For KNaAl2Ge2 (P4mm), I'm looking for the pressure that gives a lattice parameter a of 4.102 Å ± 0.008 Å, using PET-OMAD-S in UPET. The settings we could run are 0, 2, 4, 6 and 8 GPa. Nothing in between was computed.

Starting at 0 GPa gives 4.196 Å.
Pressure usually shortens the lattice parameters. Given that the value is too high, 2 GPa is the sensible next setting, and it gives 4.148 Å.
A straight line through the last two runs reaches the target at about 3.9 GPa. The nearest available setting is 4 GPa, which gives 4.102 Å.
Good enough. The search ends here, after three runs in total.